For FeCoAs2 (Pmn2_1), the biaxial strain in the (001) plane was sought at which the density equalled 8.31 g/cm³ to within 0.02 g/cm³. The density was calculated with PET-OMAD-S using UPET 0.3.1. Runs were possible only at the following settings: -2.4, -1.2, 0, +1.2 and +2.4 %.

The search began at 0 %, where the result was 8.52 g/cm³. The current value was too high, and because stretching a crystal usually lowers its density, the search turned to the side this implied. At +1.2 % the result was 8.41 g/cm³. The last two results, joined by a straight line, pointed to roughly +2.3 %. Since +2.4 % was the nearest available setting, the run was made there, giving 8.31 g/cm³. The value was within the tolerance, so the search concluded after three runs.